The search covers 9 crystals of space group P-3m1 that contain nitrogen and seeks a longitudinal speed of sound of 6.2 km/s, within 0.1 km/s, using PET-OMat-S in UPET 0.3.1 for one candidate after another. The following table lists the mean atomic mass of each candidate, which is already known.

| candidate | mean atomic mass (u) |
|---|---|
| ZrHfMoN3 | 68 |
| Zr4NbCrN6 | 49 |
| Sc2ZrN3 | 37 |
| Sc5TiN6 | 30 |
| Ti4NbCrN6 | 35 |
| ZrRu2N3 | 56 |
| Hf4NbCrN6 | 79 |
| TiCrWN3 | 54 |
| ZrW2N3 | 83 |

In earlier results for crystals of space group P-3m1 that contain nitrogen, the longitudinal speed of sound is mostly lower when the mean atomic mass is higher. The candidates are chosen with this in mind.

1. Starting with ZrRu2N3, the search obtains 7.3 km/s.
2. Too high. A candidate with a higher mean atomic mass follows, namely Hf4NbCrN6 at 79 u, and yields 6.0 km/s.
3. Too low. A candidate with a lower mean atomic mass follows, namely ZrHfMoN3 at 68 u, and yields 6.2 km/s.

The search ends here, after three runs, with this crystal as the answer.